The biaxial strain in the (001) plane at which La2MgTiO6 (P2_1/c) reaches a given density

We seek the biaxial strain in the (001) plane at which La2MgTiO6 (P2_1/c) has a density of 5.826 g/cm³, to within 0.020 g/cm³, and determine it with PBE calculations in VASP. Calculations are available only at the following settings: -3, -1.5, 0, +1.5 and +3 %.

At 0 %, the starting point, the result is 5.932 g/cm³. The value so far is too high. Since stretching a crystal usually lowers its density, the next setting lies on the side that corrects this, and it is +3 %. It gives 5.713 g/cm³.

By a linear estimate from the two latest runs the target lies at about +1.5 %, so the next run is made at +1.5 %, the nearest setting available. It gives 5.823 g/cm³. With this result inside the tolerance, the search is complete. It took three runs.